**Identification of a crystal with a target density among crystals of space group P6_3/mmc**

Which of the 10 crystals of space group P6_3/mmc has a density of 22.85 g/cm³? A result within 0.60 g/cm³ is accepted, and the density is obtained for each candidate separately from LDA calculations in the unnamed plane-wave code. The following table gives the known mean atomic mass of every candidate.

| candidate | mean atomic mass (u) |
|---|---|
| Ga | 69.72 |
| Ir | 192.22 |
| Ta | 180.95 |
| Cu | 63.55 |
| Ti4AlC3 | 31.81 |
| BaO | 76.66 |
| MgO | 20.15 |
| Mo | 95.95 |
| K | 39.10 |
| Ca | 40.08 |

Earlier results for crystals of space group P6_3/mmc show a tendency for a higher mean atomic mass to go with a higher density, and this tendency guides the search.

The search is begun with BaO, for which 5.44 g/cm³ is obtained.

A value below the target calls for a crystal with a higher mean atomic mass. The choice falls on Ir (192.22 u), which yields 23.00 g/cm³.

Since the target of 22.85 g/cm³ is met within the tolerance, this crystal is taken as the answer.